**Setting the volume per atom of ZrHf3O8 (I-42m) by adjusting the strain along [001] under uniaxial stress**

The task is to find the strain along [001] under uniaxial stress at which ZrHf3O8 (I-42m) has a volume per atom of 11.32 Å³, to within 0.02 Å³. The volume per atom is calculated with MACE-MPA-0 in MACE. Only the settings -2, -1, 0, +1 and +2 % are available for the runs, so the answer has to be one of these.

The first run, at 0 %, gives 11.40 Å³. The value so far is too high. Since stretching a crystal usually gives it more volume, the next setting to try is −1 %, which gives 11.31 Å³. Since this value lies within the tolerance, no further run is needed. The exact value of 11.32 Å³ would lie at about −0.89 %, by interpolation between the runs.